Which of 11 crystals that contain selenium has a density of 3.897 g/cm³, to within 0.200 g/cm³, is determined by calculating one candidate after another with MACE-MPA-0 in MACE. The table below summarizes the mean atomic mass of each candidate, which does not need to be calculated.

| candidate | mean atomic mass (u) |
|---|---|
| MgSe (zinc blende) | 51.6 |
| MnSe (R-3m) | 67.0 |
| Mg2Zn2TeSe2S (Fmm2) | 62.1 |
| Bi2Se2O (P4/nmm) | 118.4 |
| K2TaNbSe6 (Pmm2) | 82.6 |
| Mg6Te5Se (P3m1) | 71.9 |
| GaMo4Se8 (F-43m) | 83.5 |
| Ge2TeSe (R3m) | 88.0 |
| HfTa3Se5O3 (Pmm2) | 97.0 |
| Pt3Te2Se4 (C2/m) | 128.5 |
| Al2Au2SeS3 (C2) | 77.9 |

Candidates were chosen with reference to earlier results for crystals that contain selenium, which show that a higher mean atomic mass mostly goes with a higher density. The search is started with Pt3Te2Se4, which gives 8.862 g/cm³. With the result above the target, MnSe is selected next for its lower mean atomic mass of 67.0 u. This yields 5.536 g/cm³. Since the value is too high, the search moves to a lower mean atomic mass. For MgSe, with 51.6 u, 3.166 g/cm³ is obtained. A straight line through the last two results places the target at a mean atomic mass of about 56.3 u. Of the remaining candidates, Mg2Zn2TeSe2S (62.1 u) comes closest and gives 3.975 g/cm³. This crystal is thus the one sought, and no further candidates were calculated. In total, four runs were made.